At which pressure does the lattice parameter a of HfI2F2 (Cmmm) come to 4.118 Å within 0.002 Å? This was determined from a series of PBE+D3(BJ) calculations performed with VASP 6.6.1. Runs are available at 0, 0.5, 1 and 1.5 GPa and at no other settings.

Starting at 0 GPa, we obtain 4.142 Å. The value obtained so far is too high. Since pressure usually shortens the lattice parameters, the next run was made at 1 GPa, which gives 4.119 Å. This lies within the tolerance, and the search ends here.